Calculations at the PBEsol level in VASP were used to locate the pressure at which LiNbO3 (R-3c) attains a mean nearest-neighbour distance of 1.95 Å, to within 0.01 Å. Runs can be carried out only at 0, 2.5, 5 and 10 GPa, with no intermediate settings.

The search starts at 0 GPa with a result of 1.97 Å.

It is known that pressure usually brings the atoms closer together. As the value reached so far is too high, the search moves to the side this points to, where 5 GPa gives 1.93 Å.

A straight line through the last two runs reaches the target at about 2.5 GPa. The nearest available setting is 2.5 GPa, which gives 1.95 Å.

The value is within the tolerance, which ends the search.